Locating a crystal with a set effective electron mass among crystals of four elements

Which of 8 crystals of four elements has an effective electron mass of 0.552 mₑ, within 0.020 mₑ? Candidates are run in turn with rSCAN in VASP 6.6.1. All structures were first relaxed with r2SCAN and then used as input. The candidates and their band gaps, as obtained in earlier calculations, are listed here.

```
candidate     structure  band gap (eV)
Sr2ZrSnO6          I4/m           4.73
Ga3SbAsP           Imm2           0.63
Zn3TeSeS           Imm2           1.58
AlGaInAs3          P3m1           0.59
AlGaIn6S8          Amm2           0.96
CaBe6CdS8         P-42m           3.40
Mg3Zn2Cd3Se8         Pm           1.75
ZrSi2GeO8            Cm           4.38
```

For crystals of four elements, earlier results link a larger band gap to a mostly larger effective electron mass. The next candidate is chosen on that basis.

Starting with Ga3SbAsP, the calculated effective electron mass is 0.060 mₑ. The result is too low. ZrSi2GeO8, with a larger band gap (4.38 eV), follows and gives 0.592 mₑ. The value exceeds the target. Next is CaBe6CdS8, which has a smaller band gap (3.40 eV). Result: 0.557 mₑ. The search ends here with this crystal. Total: three runs.